## Finding the share of Se replaced by S at which ZnSe (zinc blende) reaches the wanted lattice parameter a

We want to know at which share of Se replaced by S the lattice parameter a of ZnSe (zinc blende) comes to 4.06 Å, give or take 0.01 Å. The calculations were done with PBE in VASP. Keep in mind that we can run it at 0, 33.3, 66.7 and 100 %, and at no other setting.

The first setting tried was 66.7 %, and it gave 3.92 Å. This is below the target, but a single run doesn't show which way to move. A second run at 0 % gave 4.06 Å. This result is close enough to 4.06 Å, so no further runs are needed. The search took two runs in total.